The lattice parameter b of ZrSnS4 (P2/m) as a function of pressure

I looked for the pressure at which ZrSnS4 (P2/m) has a lattice parameter b of 3.6393 Å, allowing 0.0010 Å either way, and used PBE+D3(BJ) in GPAW for every run. Runs can be done at 0, 0.5, 1, 1.5 and 2 GPa and at no other setting.

I began with a run at 2 GPa and got 3.6107 Å. The current value is too low. Pressure usually shortens the lattice parameters, so I chose 1.5 GPa as the next setting. It gave 3.6174 Å. The last two runs put the target at about -0.13 GPa on a straight line. At 0 GPa, the nearest available setting, I got 3.6389 Å. Since this lies within the tolerance, no further runs were needed. The search took three runs in total.